The aim is to find the biaxial strain in the (0001) plane at which the mean nearest-neighbour distance of SiGe6Sn5 (P31m) reaches 2.577 Å, to within 0.002 Å. This is determined from calculations with PW91 in SIESTA 5.4.2. Runs can be carried out at -1, 0, +1 and +2 %, and nowhere in between.

The initial calculation, at +2 %, returns 2.616 Å. At this stage the result is too high. It is known that stretching a crystal usually moves its atoms apart, so the search moved to +1 %, which gave 2.603 Å. The last two runs, joined by a straight line, reach the target at approximately -1.0 %. The next run is therefore at -1 %, which gives 2.577 Å. This meets the target within the tolerance, so the search is complete after three runs.

Each calculation mentioned above appears in the following table, ordered as it was run.

```
strain (%),mean nearest-neighbour distance (Å)
2,2.616
1,2.603
-1,2.577
```